### Searching crystals that contain palladium for a wanted mean nearest-neighbour distance

I looked for a crystal among 10 crystals that contain palladium whose mean nearest-neighbour distance is 2.36 Å, allowing 0.01 Å either way, using LDA in SIESTA 5.4.2 on one candidate at a time.

I already have the mean atomic mass for all candidates, as follows.

```
candidate,structure,mean atomic mass (u)
NiPd2Si6,Immm,49
MgV3Cu3Pd,P4mm,59
In2Pd,antifluorite,112
NiPdIr2Si2Ge2,Pm,94
Pd3Pt3Si2,Pmmm,120
Pd2SeO,Fmmm,77
InAgAuPd3,P3m1,123
NiPdSiGe,Pm,66
InCuAgPd3,P3m1,101
CaPd,CsCl type,73
```

In earlier results for crystals that contain palladium, the mean atomic mass and the mean nearest-neighbour distance mostly rise together, with a higher mean atomic mass usually meaning a larger mean nearest-neighbour distance. This guides my choice. I start with In2Pd, which gives 2.73 Å. Too high, so I move to a lower mean atomic mass and pick CaPd (73 u). The result is 2.95 Å. The result for CaPd moved away from the target, against the rule of thumb, so the mean atomic mass is not all that counts. I continue the search. To bring the value down I go to a lower mean atomic mass: NiPd2Si6 at 49 u gives 2.37 Å. So this is the one, found after three runs.